Among 8 crystals that contain magnesium, we look for one whose minimum direct gap is 4.973 eV, to within 0.200 eV. Each candidate is calculated separately with HSE06@PBE, using GPAW. The crystal structures used here had been relaxed beforehand with PBEsol.

We already know the mean atomic mass of each crystal, and the table gives these values.

| candidate | structure | mean atomic mass (u) |
|---|---|---|
| MgO | rock salt | 20.2 |
| MgHf2O5 | Cmcm | 57.7 |
| MgZnSi2O6 | C2/c | 24.2 |
| Mg2Cd2Te3Se | Fmm2 | 91.9 |
| Mg2ZnO3 | I4/mmm | 27.0 |
| Mg2ZnCdTe4 | Pm | 92.1 |
| Mg4SiPbO8 | F-43m | 32.9 |
| Mg7CdTe2S6 | P3m1 | 45.6 |

To choose among the candidates, we use a trend seen in earlier results for crystals that contain magnesium: those with a higher mean atomic mass mostly show a smaller minimum direct gap.

1. Our starting candidate is MgO. Its minimum direct gap turns out to be 6.465 eV.
2. That lies above the target, so we look for a higher mean atomic mass. The choice is Mg4SiPbO8, whose mean atomic mass is 32.9 u, and the result is 3.444 eV.
3. The last two results give a linear estimate. The target should lie at a mean atomic mass of about 26.5 u. Among those left, Mg2ZnO3 is closest at 27.0 u. It yields 5.081 eV.

With this, the target of 4.973 eV is met, and the search among the crystals ends.